Matching a set density across crystals of three elements

Candidates are calculated one after another until one has a density of 6.323 g/cm³, within 0.300 g/cm³. The pool holds 12 crystals of three elements. The method is PBEsol in VASP 6.6.1. Already known for all candidates is the mean atomic mass. It appears in the table.

| candidate | structure | mean atomic mass (u) |
|---|---|---|
| LiAg2Ge | Heusler | 73.8 |
| Al3Pt4Ir | P3m1 | 131.7 |
| Zn3Se2S | P-3m1 | 64.4 |
| KFeF3 | P4/mmm | 30.4 |
| TaWSi2 | Pmc2_1 | 105.2 |
| NiPtF6 | R-3 | 46.0 |
| LuYB8 | Pmc2_1 | 35.0 |
| Hf3VC4 | Pm-3m | 79.3 |
| FeNi2Pt | P2/m | 92.1 |
| SmAgO3 | cubic perovskite | 61.2 |
| LiAlCu2 | Heusler | 40.3 |
| Cu3Au3Sn2 | Amm2 | 127.4 |

The choice of candidate follows a rule for crystals of three elements. In earlier results, a higher mean atomic mass mostly came with a higher density.

1. For LuYB8, the first candidate, the density is 5.950 g/cm³.
2. This is below the target. The next candidate should have a higher mean atomic mass. The choice is NiPtF6 (46.0 u), which gives 6.444 g/cm³.

With this result the search is complete after two runs. This crystal is the answer.